A search over biaxial strain in the (0001) plane for a given minimum direct gap in BN (P6_3/mmc)

At what biaxial strain in the (0001) plane does the minimum direct gap of BN (P6_3/mmc) come to 3.39 eV, within 0.01 eV? Calculations with LDA in CP2K will settle this. It is worth stating the constraint explicitly: the only settings available for runs are -0.75, 0, +0.75 and +1.5 %.

Starting at 0 %, we find 3.44 eV.

The value is above the target. With a single point the direction is not yet known, so a second run follows at +1.5 %. It gives 3.33 eV.

If we draw a straight line through the last two points, it meets the target near +0.68 %. We take +0.75 %, the closest setting we have, and obtain 3.39 eV.

The result is close enough to the target of 3.39 eV, and no further runs are needed.